We look for the strain along [110] under uniaxial stress that brings the density of LuNi2B2C (I4/mmm) to 8.747 g/cm³, within 0.005 g/cm³, calculating each setting with PBEsol in VASP. Only the settings -0.75, 0, +0.75 and +1.5 % are available, so the search is limited to these values.

The search opens with a run at 0 %, which gives 8.783 g/cm³. The value so far is too high. Since stretching a crystal usually lowers its density, we move to +0.75 %, which gives 8.750 g/cm³. The value lies within the tolerance of the target, so no further runs are needed.